Using VASP with PBE, we calculate the volume per atom of one candidate at a time until one of the 13 crystals of space group Cmcm comes within 0.6 Å³ of 19.0 Å³.

The table below lists the mean atomic mass of each candidate, which is already known.

```
candidate	mean atomic mass (u)
Cr2Co5Ge5	63.48
CaGa3Ni2	61.11
Mn4InCd9	96.16
GdNi	107.97
Ni2PdC2	49.57
SrCo3Ni2As3	67.40
TmAl4Ni	55.93
K2CuSb	65.88
Ga3Co5SiGe	60.45
NiB	34.75
CdIrO3	70.53
Au2S	142.00
Ho2YMn2Si3	76.61
```

We can use what is known about crystals of space group Cmcm. In earlier results, those with a higher mean atomic mass mostly had a larger volume per atom, and we choose the next candidate accordingly.

1. Our first calculation is for GdNi, with a result of 20.6 Å³.
2. To bring the result down, we pick a crystal with a lower mean atomic mass, namely Mn4InCd9 at 96.16 u. The calculation gives 20.5 Å³.
3. The result is above the target, so the next candidate should have a lower mean atomic mass. We take Ho2YMn2Si3, whose mean atomic mass is 76.61 u, and get 19.0 Å³.

That is within the tolerance, so this crystal is the one we wanted.